We want to find the biaxial strain in its plane at which MoTe2 (single layer) has a mean nearest-neighbour distance of 2.726 Å, within 0.001 Å. The runs are done with PBE in GPAW. Keep in mind that calculations are available only at -1, -0.5, 0, +0.5 and +1 %, so the answer has to be one of these settings.

Starting at +1 %, we find 2.737 Å. So far the result is too high. Recall that stretching a crystal usually moves its atoms apart. Following that, we try +0.5 % next and obtain 2.733 Å. Fitting a straight line to the last two results suggests −0.38 %. Rounding to the nearest available setting, we run −0.5 % and get 2.726 Å. That is close enough to the target of 2.726 Å, and the search ends after three runs.

The table below lists all runs described above, in the order in which they were made.

| strain (%) | mean nearest-neighbour distance (Å) |
|---|---|
| 1 | 2.737 |
| 0.5 | 2.733 |
| −0.5 | 2.726 |